Which of 12 films that contain gallium has an ionisation energy of 5.19 eV, within 0.06 eV? I calculated the ionisation energy with LDA in GPAW 26.7.0, one candidate at a time. I started from earlier calculations, which provide the mean nearest-neighbour distance of every candidate, as listed below.

| candidate | crystal structure | film | mean nearest-neighbour distance (Å) |
|---|---|---|---|
| AgGaS2(110) | I-42d | 4.0 Å | 2.267 |
| Ga2InAs3(010) | Imm2 | 12.2 Å | 2.453 |
| Ga3AlAs4(010) | Cm | 6.0 Å | 2.420 |
| AlGa4As5(010) | Cm | 6.0 Å | 2.430 |
| Ga2S3(100) | Imm2 | 7.3 Å | 2.219 |
| AlGaInAs3(11-20) | P3m1 | 6.1 Å | 2.457 |
| Ga3Sb2As(100) | I-4m2 | 8.4 Å | 2.522 |
| Ga2O3(0001) | R-3c | 9.0 Å | 1.893 |
| Ga3AsP2(010) | Imm2 | 17.5 Å | 2.358 |
| GaCu2BSe4(100) | I-4 | 13.3 Å | 2.151 |
| GaBSbAs(11-20) | R3m | 3.8 Å | 2.136 |
| GaAuTe2(11-20) | P3m1 | 6.6 Å | 2.623 |

To pick the next candidate, I leaned on a pattern seen in earlier results for films that contain gallium: where the mean nearest-neighbour distance is larger, the ionisation energy is mostly lower. I started with Ga3AlAs4(010), which gives 5.55 eV. That is too high, so next comes a crystal with a larger mean nearest-neighbour distance: Ga3Sb2As(100), with 2.522 Å. It gives 4.76 eV. Fitting a straight line to the last two results suggests a mean nearest-neighbour distance of about 2.466 Å. The nearest remaining candidate, AlGaInAs3(11-20) with 2.457 Å, gives 5.31 eV. After three runs, the search ends without a match. Going by the results so far and the rule I used to steer the search, the crystal I was after should have a mean nearest-neighbour distance between 2.457 Å and 2.522 Å. Yet none of the candidates I had not tried falls in that range. The closest I came was AlGaInAs3(11-20), at 5.31 eV.